Target: an effective electron mass of 0.44 mₑ within 0.02 mₑ, among 9 crystals that contain oxygen. Each candidate is calculated in turn with revPBE in VASP.

Known minimum direct gaps of the candidates, taken from earlier calculations, are listed below.

| candidate | minimum direct gap (eV) |
|---|---|
| Sr2ZrHfO6 (Fm-3m) | 3.502 |
| Sr3MgNb2O9 (P-3m1) | 2.985 |
| Sr2HfGeO6 (Fm-3m) | 4.016 |
| Y2O3 (P-3m1) | 4.379 |
| Sr2ZrGeO6 (Fm-3m) | 3.993 |
| Sr2HfPbO6 (Fm-3m) | 2.127 |
| Sr2HfSnO6 (Fm-3m) | 3.651 |
| MgNb2Pb3O9 (P-3m1) | 2.712 |
| KLaHf2O6 (Amm2) | 3.856 |

The search is guided by earlier results for crystals that contain oxygen: where the minimum direct gap is larger, the effective electron mass is mostly larger as well. First candidate: Sr2HfSnO6, 0.34 mₑ. Below the target, so a larger minimum direct gap is tried next. Sr2ZrGeO6, at 3.993 eV, gives 0.43 mₑ. Close enough to 0.44 mₑ, so this is the crystal sought.